This search looked for the biaxial strain in the (0001) plane at which ScInN2 (R-3m) had a volume per atom of 12.09 Å³, within 0.02 Å³. All runs used WC in GPAW 26.7.0. Runs could be carried out only at -0.75, 0, +0.75 and +1.5 %.

The search began with a run at 0 % and a result of 11.85 Å³. The result was too low, and it is known that stretching a crystal usually gives it more volume. The search therefore moved to +0.75 %, which gave 11.98 Å³.

The last two runs, joined by a straight line, pointed to about +1.38 %. The next run was therefore made at +1.5 %, the nearest available setting, and gave 12.10 Å³. This met the requirement, and no further runs were made.